At what strain along [110] under uniaxial stress does the density of ZrNbPb2O6 (P4/mmm) come to 7.97 g/cm³, within 0.01 g/cm³? To answer this, we carried out SevenNet-l3i5 calculations with SevenNet. Only the settings -1.5, 0, +1.5 and +3 % are accessible in these calculations.

At +1.5 %, the first calculation yields 7.93 g/cm³. Our value is too low. We know that stretching a crystal usually lowers its density, so the next setting to try is 0 %, and it yields 7.97 g/cm³. This is within the tolerance, so the search is complete.